Strain along [0001] under uniaxial stress and the mean nearest-neighbour distance of ScInN2 (R-3m): locating a target value

The task is to find the strain along [0001] under uniaxial stress at which ScInN2 (R-3m) has a mean nearest-neighbour distance of 2.295 Å. A deviation of 0.001 Å is allowed. Each run is a calculation with PBE, done in VASP. The allowed settings are -0.75, 0, +0.75 and +1.5 %. We cannot run a calculation at any other setting.

First, a run at 0 %. This gives 2.288 Å.

We have a value that is too low. It is known that stretching a crystal usually moves its atoms apart. This points to +1.5 % as the next setting. That run gives 2.295 Å.

That is within the tolerance, and no further run is needed.